We look for the thickness of a film with (001) faces at which Tc (fcc) has a mean nearest-neighbour distance of 2.649 Å, within 0.010 Å, using PBE in VASP 6.6.1. Runs are possible only at the following settings: 3.9, 9.7, 15.5 and 21.3 Å.

The first run, at 3.9 Å, gives 2.481 Å.

Starting from an extreme setting gave a value that is too low. That leaves settings on one side only, and the next run, with 15.5 Å, gives 2.678 Å.

Since the target falls between the runs at 3.9 Å and 15.5 Å, the next run is at 9.7 Å, in between. The result is 2.650 Å.

The result lies within the tolerance, and the search is done after three runs.

Here is the full list of runs, kept in the order in which they were made.

| thickness (Å) | mean nearest-neighbour distance (Å) |
|---|---|
| 3.9 | 2.481 |
| 15.5 | 2.678 |
| 9.7 | 2.650 |